I want to find the biaxial strain in the (010) plane at which ZrHf2TiO8 (Cm) has a mean nearest-neighbour distance of 1.987 Å, to within 0.002 Å. The runs use SevenNet-0 in SevenNet. The setup allows runs at -3, -2, -1 and 0 %, with no settings in between or beyond these.

Starting at −2 %, the calculation gives 2.001 Å. The value so far is too high. Since stretching a crystal usually moves its atoms apart, the next run moves to −3 %, which gives 1.987 Å. With this result inside the tolerance, the search is complete after two runs.